Calculations with PBE in VASP 6.6.1 are used to find, among 14 crystals that contain hafnium, a crystal whose volume per atom equals 16.44 Å³ to within 0.60 Å³. Only one candidate is calculated at a time. The table below summarizes the mean atomic mass of each candidate, which does not need to be calculated.

```
candidate,mean atomic mass (u)
Hf6Ni16Ge7 (Fm-3m),86.8
Zr2HfMoO8 (Pmm2),48.7
HfNbCN (R3m),74.4
ZrHf3Se8 (Immm),104.9
ZrHfSe4 (I-4m2),97.6
SrZrHfPbO6 (R3m),66.1
Hf3TiO8 (Cmmm),59.3
ZrHfO4 (Pban),55.6
MgHfO3 (I4/mcm),50.2
HfRu2MoN2 (P4mm),84.1
Hf8AlGa3 (P422),138.7
Zr3HfNb2C3N3 (P31m),59.7
HfSnS4 (P-42_1m),70.9
Hf6Co15Ni8 (Fm-3m),83.6
```

Among crystals that contain hafnium, earlier results indicate that the volume per atom is mostly larger where the mean atomic mass is higher. This trend was used in selecting candidates. The search is started with Hf3TiO8, which gives 10.54 Å³. A crystal with a higher mean atomic mass is required because the result lies below the target. HfRu2MoN2, with a mean atomic mass of 84.1 u, is calculated next and gives 12.78 Å³. This result is too low, so a crystal with a higher mean atomic mass is taken next: ZrHfSe4, with a mean atomic mass of 97.6 u. It gives 27.09 Å³. Assuming a linear relation between the last two points, the target corresponds to a mean atomic mass of roughly 87.6 u. Among the candidates left, Hf6Ni16Ge7 is closest at 86.8 u, and it yields 13.43 Å³. No further candidate was identified. On the basis of the calculated values and the rule applied throughout the search, a mean atomic mass between 86.8 u and 97.6 u would be required, and no untried crystal lies in this range. The closest value obtained was 13.43 Å³, for Hf6Ni16Ge7.